## Searching among crystals of space group P-3m1 for a chosen minimum direct gap

Calculations with HSE06 in VASP, made one candidate at a time, are used to find which of 10 crystals of space group P-3m1 reaches a minimum direct gap of 2.6 eV, within 0.1 eV. The crystal structures had already been relaxed with r2SCAN before these calculations were made.

What we do know beforehand is the mean atomic mass of every candidate, as follows.

```
candidate,mean atomic mass (u)
AlInCu2O4,41.61
SrZn2N2,49.28
Pb3SeS2,127.45
Ti2CN4,23.40
CaMg2Bi2,101.33
AlGaAg2O4,47.06
Zn2PbS3,72.36
BaMg2Bi2,120.78
CdPb2Te3,151.60
SrMg2Bi2,110.84
```

Looking at earlier results for crystals of space group P-3m1, a higher mean atomic mass generally comes with a smaller minimum direct gap. This trend, limited to crystals of space group P-3m1, shapes the search. Beginning with Pb3SeS2, we obtain a minimum direct gap of 0.9 eV. The result falls short, pointing to a crystal with a lower mean atomic mass. We take SrZn2N2, at 49.28 u, and obtain 1.6 eV. The last result is too low. Going to a lower mean atomic mass means Ti2CN4, with 23.40 u, and its result is 2.6 eV. With that result, the search has found its crystal, after three runs.